# Finding the strain along [010] under uniaxial stress that gives MgSnO2 (Imma) the wanted mean nearest-neighbour distance

At which strain along [010] under uniaxial stress does the mean nearest-neighbour distance of MgSnO2 (Imma) reach 2.022 Å, within 0.001 Å? We answer this with r2SCAN+D3(BJ) calculations in the unnamed plane-wave code. The workflow accepts only -3.6, -2.4, -1.2 and 0 % as settings, so the answer has to come from this list.

The first run, at 0 %, gives 2.040 Å. So far the result is too high. We know that stretching a crystal usually moves its atoms apart, so the next run uses -1.2 % and gives 2.033 Å. Fitting a straight line to the last two runs puts the target near -3.1 %. We take -3.6 %, the closest setting, which yields 2.019 Å. The target lies between the results at -3.6 % and -1.2 %, so we try -2.4 %, which lies between them. It gives 2.026 Å. The search ends without a match. The neighbouring settings -3.6 % and -2.4 % bracket 2.022 Å, yet both results miss the tolerance. -3.6 % comes closest at 2.019 Å, and linear interpolation between the two puts the target at about -3.1 %.